Target: a volume per atom of 13.191 Å³ for TaCo2Rh (P4/mmm), within 0.010 Å³. The setting varied is biaxial strain in the (100) plane, and each run uses PET-OMat-S in UPET. The choice of setting is confined to -0.75, 0, +0.75 and +1.5 %.

At 0 %, the first result is 12.992 Å³. So far the value is too low. It is known that stretching a crystal usually gives it more volume. Accordingly, +0.75 % is tried next and gives 13.088 Å³. A straight line through the last two runs reaches the target at about +1.55 %. The nearest available setting is +1.5 %, which gives 13.185 Å³. That meets the target of 13.191 Å³ within the tolerance, and the search stops after three runs.